### Selecting crystals of space group I-4 by minimum optical phonon frequency

Goal: find, among 11 crystals of space group I-4, a crystal whose minimum optical phonon frequency is within 5.0 cm⁻¹ of 87.5 cm⁻¹. The minimum optical phonon frequency of each candidate is calculated separately with MACE-MPA-0 in MACE 0.3.16. Values of mean nearest-neighbour distance from earlier calculations are available for all candidates and are shown in the following table.

```
candidate   mean nearest-neighbour distance (Å)
YNbGe2O8                                  1.859
Tl2CuAgS4                                 2.417
TiAlAgTe4                                 2.673
MgZn4S5                                   2.369
AlAgSiS4                                  2.223
RbLaAu4O8                                 2.123
Si9Ge                                     2.372
BeSeO4                                    1.643
YV2BiO8                                   1.866
BeAg2SnSe4                                2.397
MgAg2SiSe4                                2.442
```

Among crystals of space group I-4, a larger mean nearest-neighbour distance has mostly gone with a lower minimum optical phonon frequency in earlier results, and the search uses this as a guide.

1. The first candidate is MgAg2SiSe4, with a minimum optical phonon frequency of 18.6 cm⁻¹.
2. Since the value is below the target, the next candidate has a smaller mean nearest-neighbour distance: RbLaAu4O8 at 2.123 Å, giving 86.2 cm⁻¹.

This crystal meets the target of 87.5 cm⁻¹, and the search stops here.